The target is a mean nearest-neighbour distance of 2.1227 Å for ZnO (rock salt), with a tolerance of 0.0020 Å. The pressure is varied, and each setting is calculated with PBEsol in Quantum ESPRESSO. Only the values 0, 3, 6 and 12 GPa can be sampled in the calculations.

The first run, at 0 GPa, gives 2.1336 Å. The last value was too high. It is known that pressure usually brings the atoms closer together. This points to 3 GPa as the next setting. The run gave 2.1227 Å. This is within the tolerance of the target. The search ends here.